The minimum direct gap of MgZnO2 (P4/mmm) was calculated with ABINIT at the G0W0@PBE level for several values of the biaxial strain in the (001) plane, until a value of 4.070 eV was reached within 0.030 eV. The structures used here were obtained from a preceding relaxation with PBEsol. The available settings are restricted to -3, -1.5, 0, +1.5 and +3 %.

The search was started at 0 %, where 4.452 eV was found. The first result is above the target, so a second point at +1.5 % was calculated to find the direction of change. A value of 4.271 eV was obtained. A linear estimate based on the last two results places the target near +3.2 %. The closest available setting is +3 %, at which 4.070 eV was obtained. This result agrees with the target within the tolerance, so that no further runs were required.